## Search for a target volume per atom among crystals of space group I-42m

Which of 9 crystals of space group I-42m has a volume per atom of 14.62 Å³, within 0.50 Å³? The volume per atom is calculated with PET-OMAD-S in UPET 0.3.1, one candidate at a time.

The known mean atomic mass of the candidates is as follows.

```
candidate   mean atomic mass (u)
NaAg2SbS4                     61
Ga4SbAsP2                     67
In4SbAsP2                     90
Al4SbAsP2                     46
NaAg2SbTe4                   109
Ga4SbAs3                      78
Ag3PS4                        60
Li4Cu3AgS4                    38
La2CrO6                       47
```

Earlier results for crystals of space group I-42m show that those with a higher mean atomic mass mostly have a larger volume per atom. This trend guides the choice of candidates.

A first calculation for La2CrO6 gives 16.09 Å³.

The result exceeds the target. The next candidate therefore has a lower mean atomic mass: Li4Cu3AgS4 (38 u), which gives 14.70 Å³.

This crystal satisfies the tolerance and is the one looked for, and the search concludes after two runs.